### Crystals that contain zinc: screening by band gap

Goal: which of 9 crystals that contain zinc has a band gap of 0.297 eV, within 0.070 eV? Band gap calculated one candidate at a time, with PBE+D3 in CP2K 2026.2. Known from earlier runs: the formation energy of each candidate. See the table.

```json
[
  {"candidate": "Zn4Te3Se (P-4m2)", "formation energy (eV/atom)": -0.4858},
  {"candidate": "Ca2ZnGe (Fmmm)", "formation energy (eV/atom)": -0.4626},
  {"candidate": "Zn4Se3S (Cc)", "formation energy (eV/atom)": -0.7792},
  {"candidate": "Zn4TeSe2S (P3m1)", "formation energy (eV/atom)": -0.6687},
  {"candidate": "ZnCl2 (I-42d)", "formation energy (eV/atom)": -1.2491},
  {"candidate": "MgZn3HgTe5 (R3m)", "formation energy (eV/atom)": -0.4301},
  {"candidate": "Zn2Cd2SeS3 (Pm)", "formation energy (eV/atom)": -0.7525},
  {"candidate": "ZnSn3 (P6_3/mmc)", "formation energy (eV/atom)": 0.1082},
  {"candidate": "MgZn2Se3 (Imm2)", "formation energy (eV/atom)": -0.8748}
]
```

We pick using a trend seen before in crystals that contain zinc. Those with a higher formation energy mostly have a smaller band gap. The trend is not assumed beyond crystals that contain zinc.

Began with MgZn2Se3, which gives 1.674 eV. Over target, so higher formation energy next. Candidate Ca2ZnGe, formation energy −0.4626 eV/atom. Result: 0.000 eV. From the last two results, a straight line points to a formation energy of about −0.5357 eV/atom. Ran Zn4Te3Se (−0.4858 eV/atom): 1.031 eV. Result: none. Wanted a crystal with a formation energy between −0.4858 eV/atom and −0.4626 eV/atom. This follows from the results so far and the rule that guided the search. No remaining candidate has a value there. Ca2ZnGe was nearest, at 0.000 eV.